**A screen of crystals that contain aluminium by mean nearest-neighbour distance**

Which of 13 crystals that contain aluminium had a mean nearest-neighbour distance of 2.55 Å, within 0.03 Å? The mean nearest-neighbour distance was calculated for one candidate at a time with PBEsol in VASP 6.6.1. The known mean atomic mass of the candidates is shown in the following table.

| candidate | structure | mean atomic mass (u) |
|---|---|---|
| Al2GaIn3Sb4As2 | C2 | 92.1 |
| Al3AsP2 | C222_1 | 36.3 |
| Al4Co2NiAg | Pmmm | 49.0 |
| Y2AlIn3N6 | Amm2 | 52.8 |
| Al4Ga3As2N5 | R3m | 38.4 |
| YAl2GaN4 | Cm | 33.6 |
| La2LuAlO6 | C2/m | 57.6 |
| Sc2AlGa3N6 | P31m | 34.2 |
| AlSn | P6_3/mmc | 72.8 |
| La3YAl4O12 | Im-3m | 40.3 |
| MgAlPO5 | P2_1/c | 20.3 |
| Al2Ni | CdI2 type | 37.6 |
| ScAlIn2O6 | R3 | 39.8 |

Earlier results for crystals that contain aluminium showed that those with a higher mean atomic mass mostly had a larger mean nearest-neighbour distance, and this guided the choice.

La3YAl4O12 was calculated first. Its mean nearest-neighbour distance came to 2.03 Å. Too low, and the search moved to a higher mean atomic mass, choosing Al2GaIn3Sb4As2 (92.1 u), which gave 2.74 Å. Fitting a straight line to the two latest results gave a mean atomic mass of about 78.2 u. The nearest remaining candidate, AlSn with 72.8 u, yielded 2.67 Å. The value was too high, pointing to a lower mean atomic mass. The next candidate, La2LuAlO6 with 57.6 u, gave 2.03 Å. The search ended without a match. Judging by the results so far and the rule that had guided the search, the crystal we wanted should have had a mean atomic mass between 57.6 u and 72.8 u, yet none of the untried candidates fell in that range. The closest result, after four runs, was that of AlSn, at 2.67 Å.